The question is which biaxial strain in the (001) plane gives NaSr2LaTi4O12 (P-42m) a volume per atom of 12.05 Å³, to within 0.03 Å³, and it is answered by revPBE+U calculations in the unnamed plane-wave code. Calculations are available only at -1.6, -0.8, 0, +0.8 and +1.6 %, so the answer has to be chosen from among these settings.

Starting at 0 %, the result is 12.32 Å³. As the value we have is too high, we use the fact that stretching a crystal usually gives it more volume to decide where to go next. This points to -0.8 %, for which the calculation gives 12.19 Å³. Taking the last two runs as points on a straight line puts the target at roughly -1.66 %. Running at -1.6 %, as near to that as the settings allow, gives 12.07 Å³. With this result inside the tolerance, the search is finished.